### Finding the biaxial strain in the (0001) plane that gives MgZnO2 (R3m) a chosen mean nearest-neighbour distance

Suppose we need the mean nearest-neighbour distance of MgZnO2 (R3m) to be 1.9630 Å, within 0.0020 Å. We find the biaxial strain in the (0001) plane that achieves this by calculating with PET-MAD-S 1.6 in UPET 0.3.1 at one setting after another. Only a fixed set of settings is available for the runs, namely -2, -1, 0, +1 and +2 %.

At +1 %, the starting point, the calculation yields 1.9747 Å. The result so far is too high. Since stretching a crystal usually moves its atoms apart, the next setting should lie on the side that corrects this, so we ran −1 %, which gave 1.9596 Å. At −1 % we were on one side of the target and at +1 % on the other. The next run, at 0 %, sits between the two and gives 1.9672 Å. We were not able to reach the target within the tolerance. It lies between the results for −1 % and 0 %, two neighbouring settings, and no setting exists between them. The best we can report is −1 %, with 1.9596 Å. A linear estimate places the target of 1.9630 Å at about −0.6 %.

For reference, all of these runs are collected in the following table, in the order they were carried out.

```json
[
  {"strain (%)": 1, "mean nearest-neighbour distance (Å)": 1.9747},
  {"strain (%)": -1, "mean nearest-neighbour distance (Å)": 1.9596},
  {"strain (%)": 0, "mean nearest-neighbour distance (Å)": 1.9672}
]
```